Tuning the volume per atom of Mg2ZnC3N6 (C2/m) through the pressure

At which pressure does the volume per atom of Mg2ZnC3N6 (C2/m) reach 9.3 Å³, within 0.1 Å³? We answer this with r2SCAN calculations in the unnamed code. The choice is restricted to the settings 0, 4, 8 and 16 GPa, since runs are possible at these values only.

The search begins at 4 GPa, with a result of 10.4 Å³. So far the value is too high. Since pressure lowers the volume per atom, the next run moves to the side that this points to, with 8 GPa, and gives 9.9 Å³.

A linear estimate from the last two results puts the target near 12.8 GPa. We therefore run at 16 GPa, the closest available setting, and obtain 9.3 Å³. With the result inside the tolerance around the target of 9.3 Å³, the search is complete.